Target: a minimum direct gap of 1.12 eV for Bi2Te2Se (single layer), with a tolerance of 0.01 eV. We vary the biaxial strain in its plane and calculate each case with LDA in VASP 6.6.1. The available runs are at -0.75, 0, +0.75 and +1.5 % only.

The first run, at 0 %, gives 1.15 eV. This is above the target, and one run is not enough to know which way to move. At +1.5 % the result is 1.08 eV.

Fit a straight line to the last two results and the target lands at roughly +0.64 %. At +0.75 %, the nearest setting, we get 1.12 eV. The result matches 1.12 eV within the tolerance, which ends the search after three runs.